The aim is a crystal among 13 crystals that contain silicon whose maximum zone-centre phonon frequency without LO shift is 1185.0 cm⁻¹, within 30.0 cm⁻¹. The maximum zone-centre phonon frequency without LO shift is obtained with PBEsol in the unnamed code for one candidate after another. Known values of the mean atomic mass for all candidates are given below.

| candidate | mean atomic mass (u) |
|---|---|
| Ag2SiTe3 (Cmc2_1) | 104.44 |
| MgSiAs2 (I-42d) | 50.56 |
| Si2N2O (Cmc2_1) | 20.04 |
| Si3CO8 (C2) | 18.69 |
| Ti2VSi4Ge2 (C222) | 44.92 |
| SiO2 (P4_12_12) | 20.03 |
| HfTiSi2Ge2 (F222) | 71.30 |
| TiNi6Si4 (P-6m2) | 46.58 |
| ScIrSi3 (I4mm) | 64.29 |
| Co2PtRuSi8 (Pmmm) | 53.22 |
| TaVSi (P4/nmm) | 86.66 |
| Si7SnC8 (P3m1) | 25.71 |
| Ti2TaWSi4 (Pmm2) | 71.61 |

Earlier data on crystals that contain silicon show that the maximum zone-centre phonon frequency without LO shift is mostly lower where the mean atomic mass is higher. This holds for crystals that contain silicon and directs the search.

A first calculation for ScIrSi3 yields 459.9 cm⁻¹. Since the value is below the target, Si3CO8 is chosen for its lower mean atomic mass of 18.69 u. Its result is 1171.6 cm⁻¹. This is the crystal sought. The search took two runs.